**Screening crystals that contain copper by formation energy**

Of 14 crystals that contain copper, we looked for one with a formation energy of -0.3880 eV/atom to within 0.0500 eV/atom, calculating the formation energy with LDA in GPAW for one candidate at a time. Each candidate's mean nearest-neighbour distance, taken from earlier calculations, is given in the table.

| candidate | structure | mean nearest-neighbour distance (Å) |
|---|---|---|
| Cu3SbTe4 | P-43m | 2.6621 |
| Cu3Mo2 | P4/nmm | 2.5223 |
| AlCuTe2 | P3m1 | 2.5200 |
| AlCuS2 | I-42d | 2.2535 |
| Cu2SiO4 | I-42m | 1.7249 |
| Cu2RuMo | P4/mmm | 2.5314 |
| ZnGaCuSe3 | Cm | 2.3640 |
| InCuTe2 | P4/mmm | 2.8479 |
| Al8Ni6CuPt | Pmmm | 2.4682 |
| Al2CuIr | P-6m2 | 2.5441 |
| CaCuH3 | cubic perovskite | 1.9094 |
| Al3Cu | Cu3Au type | 2.7285 |
| CuSbN2 | I-42d | 2.0150 |
| CuPN2 | I-42d | 1.7466 |

For crystals that contain copper, a larger mean nearest-neighbour distance had mostly come with a higher formation energy in earlier results, so the search followed that trend.

The search began with InCuTe2, at -0.0198 eV/atom.

Too high: the next choice was Al2CuIr, whose mean nearest-neighbour distance was smaller at 2.5441 Å. The result was -0.3588 eV/atom.

It met the target of -0.3880 eV/atom, so no further crystals were examined.